### Screening crystals with the half-Heusler structure for a chosen elastic constant C12

Which of these 13 crystals with the half-Heusler structure has an elastic constant C12 of 120.10 GPa, within 3.00 GPa? To answer that, the candidates were calculated one at a time with PBEsol in VASP 6.6.1.

From earlier calculations, the volume per atom of each candidate is already known:

| candidate | volume per atom (Å³) |
|---|---|
| ScNiAs | 15.93 |
| TiPdSn | 19.20 |
| VNiP | 12.97 |
| TaRuP | 16.22 |
| TaRuSb | 19.13 |
| GdNiBi | 22.13 |
| ZrRuTe | 20.31 |
| HfPdGe | 18.53 |
| TiCoP | 13.04 |
| TiNiSn | 16.84 |
| TiNiGe | 14.57 |
| YPtSb | 23.19 |
| TiPtSn | 19.43 |

For crystals with the half-Heusler structure, earlier results suggest a trend: the volume per atom and the elastic constant C12 tend to move in opposite directions, so those with a larger volume per atom mostly have a lower elastic constant C12. This guides which one to pick.

Starting with TaRuP, the calculated elastic constant C12 is 192.55 GPa.

That is too high, so the next candidate should have a larger volume per atom: GdNiBi, with a volume per atom of 22.13 Å³. It gives 40.58 GPa.

A linear estimate from the last two runs gives a volume per atom of roughly 19.04 Å³. The nearest crystal still available is TaRuSb (19.13 Å³), with a result of 145.29 GPa.

The last two results, joined by a straight line, reach the target at a volume per atom near 19.85 Å³. TiPtSn is the nearest remaining candidate, at 19.43 Å³, and comes out at 119.27 GPa.

This is close enough to the target of 120.10 GPa, so the search ends here, after four runs.